The aim is to identify the strain along [001] under uniaxial stress for which the volume per atom of MgScNO (P4/mmm) equals 10.58 Å³ to within 0.01 Å³. This is addressed by calculations with UPET 0.3.1 at the PET-MAD-S 1.6 level. The settings accessible to the calculations are restricted to -2.4, -1.2, 0, +1.2 and +2.4 %.

Starting at 0 %, the calculation yields 10.51 Å³. It is known that stretching a crystal usually gives it more volume. With the value so far too low, +2.4 % was therefore calculated next, giving 10.66 Å³. A straight line through the last two results reaches the target at about +1.1 %. The nearest available setting, +1.2 %, gives 10.58 Å³. This result meets the target within the tolerance. The search was accordingly concluded, three runs having been made in all.